Among 12 crystals that contain silver, I looked for one with a maximum zone-centre phonon frequency without LO shift of 242.88 cm⁻¹, give or take 20.00 cm⁻¹. Each candidate was calculated separately with PBE in Quantum ESPRESSO 7.5.

From earlier calculations we already know the mean nearest-neighbour distance of every candidate:

```
candidate     structure  mean nearest-neighbour distance (Å)
Ag2O              Pn-3m                               2.0847
Cs2ScAgCl6        Fm-3m                               2.7856
AgCl        zinc blende                               2.6235
Hf2CdAg            P4mm                               2.9884
MgInAg2         Heusler                               2.9300
AgInTe2           P-4m2                               2.8212
CsAgF2           P4/mmm                               2.7801
AgI         zinc blende                               2.8695
NiAg3              Cmmm                               2.8222
Ag2F          CdI2 type                               2.5030
InAgO2             R-3m                               2.1292
AlAgO2         P6_3/mmc                               1.9885
```

What helps here is that, in earlier results for crystals that contain silver, a larger mean nearest-neighbour distance has mostly come with a lower maximum zone-centre phonon frequency without LO shift. So the mean nearest-neighbour distance can guide which one to check.

I started with Ag2O, which gives 519.93 cm⁻¹. Since the result is above the target, I picked a crystal with a larger mean nearest-neighbour distance, Ag2F with 2.5030 Å, and got 234.34 cm⁻¹. It's within the tolerance, so this is the one. Total: two runs.